Objective: identify which of 8 films with (311) faces has a surface energy of 2.797 J/m², within 0.050 J/m². The surface energy is calculated with PBEsol in GPAW, one candidate at a time.

Known mean nearest-neighbour distances of the candidates, from earlier calculations, are as follows.

| candidate | crystal structure | film | mean nearest-neighbour distance (Å) |
|---|---|---|---|
| Pt(311) | fcc | 4.7 Å | 2.504 |
| Nb(311) | bcc | 5.5 Å | 2.639 |
| Cu(311) | fcc | 9.7 Å | 2.475 |
| Ta(311) | bcc | 3.5 Å | 2.629 |
| Mo(311) | bcc | 5.7 Å | 2.557 |
| AuGe2(311) | fluorite | 9.3 Å | 2.584 |
| Rh(311) | fcc | 3.4 Å | 2.545 |
| NiCu2(311) | fluorite | 11.4 Å | 2.317 |

Earlier results for films with (311) faces show that a larger mean nearest-neighbour distance mostly goes with a higher surface energy. This guides the choice among films with (311) faces.

Mo(311) is calculated first. Its surface energy is 3.454 J/m². To bring the value down, a crystal with a smaller mean nearest-neighbour distance is taken: Cu(311), at 2.475 Å. Its result is 1.887 J/m². Joining the last two results by a straight line gives a mean nearest-neighbour distance of roughly 2.523 Å for the target. The closest candidate left is Pt(311), with 2.504 Å. It gives 2.103 J/m². The last value is too low. Moving to a larger mean nearest-neighbour distance, the next candidate is Rh(311), with 2.545 Å. It gives 2.768 J/m². This crystal satisfies the requirement, so no further candidates are checked. Total: four runs.